# Search for the share of Cu replaced by Ag that gives GaCu6Sn (P-6m2) a target mean nearest-neighbour distance

The question is at which share of Cu replaced by Ag the mean nearest-neighbour distance of GaCu6Sn (P-6m2) reaches 2.9183 Å, within 0.0100 Å. Calculations with PET-OMat-S in UPET answer it. Runs are possible only at the following settings: 0, 33.3, 66.7, 83.3 and 100 %.

At 100 %, the first run gives 2.9459 Å.

Run 1 used the outermost setting. The value was above the target. Settings past this end do not exist. The search therefore continues inward with 83.3 %. This run gives 2.8781 Å. The search ends without a match. The target, 2.9183 Å, falls between the results for 83.3 % and 100 %. These two settings are adjacent. Neither lies within the tolerance. The best result is 2.9459 Å, obtained with 100 %. Interpolating linearly gives about 93 %.